### The Debye temperature of crystals that contain chromium: looking for a match

Here, 8 crystals that contain chromium are candidates for a Debye temperature of 446.6 K, with a tolerance of 10.0 K. Their Debye temperatures are calculated singly with PET-OMat-S, run in UPET, until one fits.

Previous calculations have established the volume per atom of all the candidates, which are summarised in the table below.

| candidate | structure | volume per atom (Å³) |
|---|---|---|
| Ti4CrWN6 | C2/m | 9.6 |
| Sr2HfCrO6 | P4/mmm | 13.0 |
| Cr5W3 | Cmm2 | 13.5 |
| Cr6GeSn | P-6m2 | 13.3 |
| TiCrSiC | R3m | 11.9 |
| CrMoC2 | P6_3/mmc | 9.4 |
| NaCrSeS | R3m | 19.6 |
| VCr4N5 | R-3m | 8.8 |

Previous results for crystals that contain chromium reveal that the volume per atom and the Debye temperature tend to move in opposite directions, those with a larger volume per atom mostly having a lower Debye temperature. This helps to narrow the search.

Calculated first, VCr4N5 has a Debye temperature of 713.9 K. With the value above the target, Cr5W3 is chosen for its larger volume per atom of 13.5 Å³. Its result is 440.1 K. This is the crystal the search was meant to find, and it took two runs to reach it.